The minimum direct gap of Ba2SrTi3O9 (Pmm2) depends on the strain along [001] under uniaxial stress. The setting at which it reaches 2.31 eV, within 0.01 eV, is located here by calculations with PBE in VASP 6.6.1. Calculations can be performed only at the following settings: -3.6, -2.4, -1.2 and 0 %.

At 0 %, the starting point, the result is 2.36 eV.

A value that is too high at the extreme setting used first confines the search to one side. Accordingly, the next run is made at -1.2 % and gives 2.31 eV. This result agrees with the target of 2.31 eV within the tolerance, and the search ends after two runs.